Calculations with r2SCAN in the unnamed code are used to locate the biaxial strain in the (10-10) plane at which the maximum zone-centre phonon frequency without LO shift of CuScO2 (P6_3/mmc) equals 774.58 cm⁻¹ to within 5.00 cm⁻¹. Runs are available only at -2.4, -1.2, 0, +1.2 and +2.4 %.

At +2.4 %, the starting point, the result is 694.87 cm⁻¹.

With the first run at an end of the range and its result too low, the remaining candidates lie on one side. +1.2 % is run next and gives 719.95 cm⁻¹.

From the last two runs, a straight line places the target at roughly -1.4 %, so the nearest available setting, -1.2 %, is run next and gives 771.71 cm⁻¹.

This is within the tolerance, and the search ends.